# The biaxial strain in the (010) plane at which In5As3P2 (Imm2) reaches the wanted density

In this part we want to find the biaxial strain in the (010) plane at which the density of In5As3P2 (Imm2) reaches 4.937 g/cm³, within 0.008 g/cm³. To answer this we ran calculations with PET-OMat-S in UPET. The runs were limited to -0.75, 0, +0.75 and +1.5 %, so no other settings were available to us.

The run at +0.75 % comes out at 4.994 g/cm³.

Our current value is too high. From physics we expect that stretching a crystal usually lowers its density. Following that, we chose +1.5 %, and it gave 4.941 g/cm³. That is within the tolerance, so the search stops here.